### Finding the biaxial strain in the (0001) plane that gives AlGa2InO6 (R3) a chosen density

Which biaxial strain in the (0001) plane gives AlGa2InO6 (R3) a density of 6.088 g/cm³, within 0.010 g/cm³? To find out, we calculate the density with PET-OMat-S in UPET 0.3.1 at several settings. The choice is restricted to -3, -2, -1 and 0 %, since these are the only settings at which a run can be made.

We begin at -3 % and obtain 6.245 g/cm³.

So far the value is too high. Physics gives a clear hint here: stretching a crystal usually lowers its density. Following that hint, we move to -2 % and obtain 6.167 g/cm³.

The last two points, joined by a straight line, reach the target at about -1.0 %. At -1 %, the nearest setting, the result is 6.090 g/cm³.

That is close enough to the target of 6.088 g/cm³, so we stop.